We search 8 crystals of space group I-4m2 that contain chlorine for a maximum zone-centre phonon frequency without LO shift of 620.85 cm⁻¹, within 50.00 cm⁻¹, running PET-MAD-S 1.6 in UPET on a single candidate at each step. Earlier calculations provide the following values of the volume per atom for the candidates.

| candidate | volume per atom (Å³) |
|---|---|
| TiBN2Cl | 12.1 |
| SnBN2Cl | 13.4 |
| MgCuAsCl | 19.4 |
| ZrBN2Cl | 13.8 |
| MgCuNCl | 13.4 |
| MgCuPCl | 18.2 |
| CaMgNCl | 17.1 |
| HfBN2Cl | 13.6 |

For crystals of space group I-4m2 that contain chlorine, earlier results indicate that the volume per atom and the maximum zone-centre phonon frequency without LO shift mostly move in opposite directions. The search therefore picks candidates by their volume per atom. First, we calculate ZrBN2Cl and obtain 1695.86 cm⁻¹. This is too high, so the next candidate has a larger volume per atom: MgCuPCl, at 18.2 Å³. It gives 405.47 cm⁻¹. The last two results suggest, by a linear estimate, a volume per atom of about 17.5 Å³, so the next candidate is CaMgNCl (17.1 Å³). Its result is 604.77 cm⁻¹. That identifies the crystal in question, which ends the search after three runs.